A screen of films with (001) faces for a given ionisation energy

The question here is which of the 10 films with (001) faces comes to an ionisation energy of 7.040 eV, to within 0.080 eV. Calculations are done one candidate at a time, with HISS in the unnamed plane-wave code. Structures were taken as relaxed with PBEsol prior to the calculations reported here. The candidates and their band gaps, as obtained in earlier calculations, are as follows:

| candidate | film | band gap (eV) |
|---|---|---|
| Rh4As3PTe4(001) | 12 Å, P at the surface | 0.7 |
| Rh4SbAs3Te4(001) | 12 Å, Sb at the surface | 0.8 |
| Ba2CuP2O8(001) | 13 Å, O at the surface | 4.7 |
| LaBiO4(001) | 10 Å, O at the surface | 2.5 |
| Rh4BiAs3Te4(001) | 12 Å, Bi at the surface | 0.6 |
| La5Bi5Se2O18(001) | 10 Å, Se at the surface | 1.3 |
| La5Bi5S2O18(001) | 10 Å, S at the surface | 1.7 |
| Ba2CuP2S2O6(001) | 13 Å, S at the surface | 2.0 |
| Ba2CuP2Se2O6(001) | 13 Å, Se at the surface | 0.6 |
| RhAsTe(001) | 12 Å, As at the surface | 0.8 |

The choice was guided by earlier results for films with (001) faces: where the band gap is larger, the ionisation energy is mostly higher as well. A first calculation for La5Bi5Se2O18(001) returns 6.651 eV. Too low. Moving to a larger band gap, the search takes La5Bi5S2O18(001), at 1.7 eV, which returns 7.032 eV. At 7.032 eV, La5Bi5S2O18(001) is close enough to 7.040 eV, which concludes the search after two runs.